### Pressure needed to reach a target density in GdCoAgB2 (I-4m2)

At which pressure does the density of GdCoAgB2 (I-4m2) reach 8.790 g/cm³, within 0.040 g/cm³? This is answered here by calculations with PET-OMat-S in UPET 0.3.1. The data set covers the settings 0, 4, 8, 12 and 16 GPa and no others.

We begin at 12 GPa, where the calculation gives 9.465 g/cm³. Because pressure raises the density, a result that is too high tells us which side to search on. The next run uses 8 GPa and gives 9.260 g/cm³. From the last two runs, a linear estimate places the target at roughly -1.2 GPa. The next run is at 0 GPa, the closest available setting, and yields 8.818 g/cm³. That result is close enough to the target of 8.790 g/cm³, and no further runs are needed.